## Searching films that contain phosphorus for a given ionisation energy

Calculations with PBEsol, run in VASP, are made one candidate at a time to find which of 10 films that contain phosphorus reaches an ionisation energy of 4.89 eV, within 0.04 eV.

For each candidate, the band gap is already available from earlier calculations.

| candidate | crystal structure | film | band gap (eV) |
|---|---|---|---|
| Al3P2N(110) | – | 12 Å, N at the surface | 0.55 |
| Al6SbAs2P3(100) | C2 | 18.0 Å | 0.70 |
| Al2GaInP4(11-20) | P3m1 | 3.9 Å | 2.01 |
| Al3Ga2P5(010) | Cm | 7.7 Å | 1.23 |
| InP(110) | zinc blende | 22.9 Å | 0.87 |
| B2PN(11-20) | P3m1 | 7.2 Å | 0.93 |
| Ba2Ag2BiP(11-20) | P-6m2 | 4.7 Å | 0.63 |
| Al5As3P2(100) | Imm2 | 4.0 Å | 2.01 |
| Ga3SbAsP(11-20) | P3m1 | 8.1 Å | 0.80 |
| AlGa4As4P(010) | Cm | 6.0 Å | 0.18 |

The choice here is guided by earlier results for films that contain phosphorus: a larger band gap mostly comes with a higher ionisation energy.

The search begins with Al2GaInP4(11-20). Its ionisation energy is 5.85 eV. This is too high, so a crystal with a smaller band gap is tried next: B2PN(11-20), whose band gap is 0.93 eV. It gives 4.91 eV. The result is close enough to 4.89 eV, so this crystal is the one the search was looking for.